Selecting from crystals that contain palladium by net spin moment per atom

Among 14 crystals that contain palladium, a crystal with a net spin moment per atom of 1.10 μB, within 0.06 μB, is sought. The candidates are calculated individually with PBEsol in FLEUR. Prior to these calculations, all structures were relaxed using PBE.

Values of the density of states near the Fermi level, known from earlier calculations, are listed for all candidates below.

```
candidate   structure  DOS within 0.2 eV of the Fermi level (states/eV per atom)
Fe4Pd            R-3m                                                       0.92
Fe2PdIr        P4/mmm                                                       1.13
TiCo2Pd          P4mm                                                       1.14
NiPd             P3m1                                                       1.69
MnCoPd2          Pmmm                                                       0.85
MnZnPd2          Pmmm                                                       0.31
Fe5Co4Pd       P4/mmm                                                       0.70
Fe2CoPd        P4/mmm                                                       0.71
FeCo2Pd2       I4/mmm                                                       0.88
Ni3Pd      Cu3Au type                                                       1.72
Mn2PdPt          Pmmm                                                       0.40
CoPd        CsCl type                                                       1.69
Fe3Pd2           R-3m                                                       1.05
Mn2ZnPd        P4/mmm                                                       0.63
```

Earlier results for crystals that contain palladium show that those with a higher density of states near the Fermi level mostly have a smaller net spin moment per atom. This relation guides the choice of the next candidate.

Calculation begins with Fe2PdIr, which gives 1.47 μB.

Since the value exceeds the target, the next candidate has a higher density of states near the Fermi level. This is CoPd (1.69 states/eV per atom), which yields 1.13 μB.

This is the crystal that was sought, and the search ends here.